This section asks which of 11 crystals of space group P3m1 that contain phosphorus reaches a transverse speed of sound of 2.632 km/s, to within 0.100 km/s. Candidates are calculated one by one with PBEsol in VASP. The table below gives the known mean atomic mass for every candidate.

```
candidate   mean atomic mass (u)
Al2PN                       24.7
WPN                         76.3
AlB3P4                      22.9
GaAlP2                      39.7
In2PN                       68.7
Ga6Sb3As2P                  80.4
ScGaAsP                     55.1
AlB3AsP3                    28.4
AlGeP                       43.5
Ga2PN                       46.1
AlGa2P3                     43.2
```

The choice of candidates rests on earlier results for crystals of space group P3m1 that contain phosphorus. In these, the transverse speed of sound is mostly lower where the mean atomic mass is higher.

AlB3AsP3 is calculated first. The result is 5.201 km/s. Since the result is too high, WPN is chosen next for its higher mean atomic mass of 76.3 u. It yields 3.800 km/s. The result is above the target. The next candidate, Ga6Sb3As2P, has a higher mean atomic mass of 80.4 u and gives 2.603 km/s. With this result, the target of 2.632 km/s is met within the tolerance. The crystal sought has thus been found.